An effective hole mass of 1.97 mₑ, within 0.08 mₑ, is sought among 13 crystals that contain gallium. For this purpose, the candidates are calculated individually with GPAW at the PBEsol level. The crystal structures were relaxed beforehand with PBE.

The band gap of each candidate, known from earlier calculations, is listed in the following table.

| candidate | structure | band gap (eV) |
|---|---|---|
| Al2Ga3InP6 | Cm | 1.2 |
| Ga4AsP3 | Cm | 1.1 |
| ScGa3O6 | R3 | 3.0 |
| NaGaP2S7 | C2 | 1.9 |
| Ga5SbP4 | Imm2 | 0.5 |
| Sc2GaInO6 | P-3m1 | 1.9 |
| Ga2AsP | R3m | 0.7 |
| ZnGa2O4 | spinel | 2.2 |
| Al2Ga2AsP3 | Cm | 1.3 |
| ScAl2Ga2N5 | P-1 | 2.1 |
| LuGaO3 | R32 | 2.6 |
| Al4Ga3InAs2P6 | Cm | 1.2 |
| AlGa5As6 | C222 | 0.4 |

For crystals that contain gallium, a larger band gap has been found in earlier results to go mostly with a larger effective hole mass, and the selection was guided accordingly.

1. Starting with Ga5SbP4, a value of 0.28 mₑ is obtained.
2. With the result below the target, ScAl2Ga2N5 is selected next for its larger band gap of 2.1 eV. This yields 0.68 mₑ.
3. Since the value is too low, the search moves to a larger band gap. For ScGa3O6, with 3.0 eV, 2.16 mₑ is obtained.
4. Assuming a linear relation between the last two points, the target corresponds to a band gap of roughly 2.9 eV. Among the candidates left, LuGaO3 is closest at 2.6 eV, and it yields 1.94 mₑ.

This crystal is thus the one sought, and no further candidates were calculated. In total, four runs were made.